### Matching a wanted band gap within a set of crystals of four elements

Which of these 10 crystals of four elements has a band gap of 1.4 eV, within 0.1 eV? To find out, we calculate the band gap candidate by candidate, with HSEsol in VASP. All structures had first been relaxed with PBEsol, and the calculations were then done on those structures. Each candidate comes with a known mean atomic mass, listed here.

```json
[
  {"candidate": "FeAg2SnS4", "structure": "Fmm2", "mean atomic mass (u)": 64.82},
  {"candidate": "InBSbP", "structure": "P3m1", "mean atomic mass (u)": 69.59},
  {"candidate": "KAl4IO6", "structure": "P6/mmm", "mean atomic mass (u)": 30.83},
  {"candidate": "CdCo2SnO6", "structure": "R3", "mean atomic mass (u)": 44.50},
  {"candidate": "Cs2LiVS4", "structure": "Fddd", "mean atomic mass (u)": 56.49},
  {"candidate": "HgPbTeSe", "structure": "R3m", "mean atomic mass (u)": 153.59},
  {"candidate": "Cs2ScAgCl6", "structure": "P4/mmm", "mean atomic mass (u)": 63.13},
  {"candidate": "CdPbTeSe", "structure": "P3m1", "mean atomic mass (u)": 131.55},
  {"candidate": "Sr2ZrPbO6", "structure": "Amm2", "mean atomic mass (u)": 56.97},
  {"candidate": "Al2Ga2As3P", "structure": "Amm2", "mean atomic mass (u)": 56.14}
]
```

For crystals of four elements, earlier results suggest a simple trend: the mean atomic mass and the band gap tend to move in opposite directions, so a higher mean atomic mass mostly means a smaller band gap. We let this trend guide the search.

The calculation for Cs2ScAgCl6 comes first and gives 3.3 eV. We are above the target, and a crystal with a higher mean atomic mass comes next: CdPbTeSe, at 131.55 u. Its result is 1.1 eV. We are below the target, and a crystal with a lower mean atomic mass comes next: InBSbP, at 69.59 u. Its result is 0.8 eV. The result for InBSbP moved away from the target, against the rule of thumb, so the mean atomic mass is not all that counts. We continue the search. Since the value is too low, the next candidate should have a lower mean atomic mass. We take FeAg2SnS4, with 64.82 u, which gives 1.4 eV. That matches the target of 1.4 eV, so this is the crystal we wanted, and the search is complete after four runs.